Finding a crystal with the wanted minimum direct gap among crystals that contain magnesium

The question is which of 10 crystals that contain magnesium has a minimum direct gap of 3.05 eV, within 0.09 eV. I calculated candidates one at a time using HSE06 in the unnamed code. Structure relaxation was done earlier with PBE, and I kept those structures here.

I had the mean atomic mass for every candidate beforehand. Here it is:

```
candidate      structure  mean atomic mass (u)
Mg2Zn2Si4P3N5         P1                 28.42
BaMgSeO               Pm                 64.15
Mg4TeSe3             R3m                 57.72
MgZn2O3             Imm2                 33.84
Mg2Zn3Te3Se2         R3m                 78.55
Mg2ZrTiO6           I4/m                 28.37
Mg2SnO4             Pbam                 33.05
MgZnTe2             P3m1                 86.22
Mg4Ta2O9           P-3c1                 40.21
Mg4Bi2O9           P-3c1                 43.94
```

I chose the next candidate using a trend from earlier results for crystals that contain magnesium: where the mean atomic mass is higher, the minimum direct gap is mostly smaller.

1. I began with Mg4Bi2O9 and got 2.55 eV.
2. Below the target, so I went to a lower mean atomic mass. MgZn2O3 (33.84 u) gives 3.10 eV.

The result for MgZn2O3 is 3.10 eV, close enough to 3.05 eV. Done after two runs.